## Screening crystals that contain magnesium for a target density

Which of 12 crystals that contain magnesium has a density of 6.99 g/cm³, within 0.10 g/cm³? We calculated the density with PET-MAD-S 1.6 in UPET, one candidate at a time.

The following table gives the known mean atomic mass of each candidate.

| candidate | structure | mean atomic mass (u) |
|---|---|---|
| MgHg4Te5 | I-4m2 | 146.47 |
| MgZn2O3 | Cmc2_1 | 33.84 |
| Mg2Pb3SeS4 | Imm2 | 87.74 |
| Mg2ZnCdS4 | I-42m | 44.33 |
| CaMgF4 | P4/mmm | 23.40 |
| MgHgTeSe | R3m | 107.87 |
| Mg4Te2SeS | Pm | 57.93 |
| Ca3MgC4N8 | R-3m | 19.04 |
| Mg2AsN3 | Cmc2_1 | 27.59 |
| MgGeCS | Pmm2 | 35.25 |
| MgAl2Cu | Cmcm | 35.45 |
| Mg3Te2Se | C2/m | 67.85 |

For crystals that contain magnesium, earlier results indicate that the density is mostly higher where the mean atomic mass is higher. The search made use of this relation.

The calculation for Mg3Te2Se, taken first, gives 4.63 g/cm³.

Since the result is too low, MgHg4Te5, whose mean atomic mass is higher at 146.47 u, was calculated next, giving 6.92 g/cm³.

With the tolerance met, this crystal is identified as the one sought.